A density of 3.6 g/cm³, with a tolerance of 0.1 g/cm³, is to be found among 10 crystals that contain phosphorus. Each candidate is calculated separately with PBEsol in VASP 6.6.1. The following table lists the mean atomic mass of the candidates, which is known beforehand.

| candidate | structure | mean atomic mass (u) |
|---|---|---|
| SiSnP2 | I-42d | 52.2 |
| Al6Sb3AsP2 | Pmm2 | 55.3 |
| VPO5 | C2/m | 23.1 |
| BaCu2AsP | P4mm | 74.1 |
| Al2Ga2PN3 | Pm | 33.3 |
| AlIn2SbP2 | P3m1 | 73.4 |
| Ga5As2P3 | Imm2 | 59.1 |
| Al2In2SbP3 | Amm2 | 62.3 |
| Al3Ga2InP5N | Cm | 42.0 |
| EuZn2SbP | P3m1 | 87.1 |

The choice was guided by a trend seen in earlier results for crystals that contain phosphorus: a higher mean atomic mass mostly comes with a higher density.

A first calculation for SiSnP2 yields 4.2 g/cm³. The value is too high. A candidate with a lower mean atomic mass, Al3Ga2InP5N at 42.0 u, was calculated next and yields 3.6 g/cm³. This crystal is thus the one that was sought, found after two runs.